Memo: elastic constant C33 requirement and candidate selection among crystals of two elements

To find which of 10 crystals of two elements reaches an elastic constant C33 of 1028.23 GPa (within 20.00 GPa), candidates were run one by one with optB88-vdW in VASP. Below are the candidates with their volume per atom, obtained in earlier calculations.

```
candidate        volume per atom (Å³)
Zn3Pt (P-6m2)                   15.17
CO2 (rutile)                    13.71
NbRe2 (I4/mmm)                  16.08
SiGe (wurtzite)                 21.85
TiAl (P4/mmm)                   16.11
BN (wurtzite)                    5.96
Se2C (rutile)                   30.06
Ta3In (P4/mmm)                  18.97
AlNi (R-3m)                     12.57
CdBr2 (R-3m)                    29.40
```

Among crystals of two elements, a larger volume per atom has mostly gone with a lower elastic constant C33 in earlier results, and the search uses this as a guide.

First up is TiAl, at 170.06 GPa.

With the result too low, the search moves to BN, whose volume per atom is 5.96 Å³, a smaller value. It yields 1015.99 GPa.

Target of 1028.23 GPa met. This crystal is the one the search was after.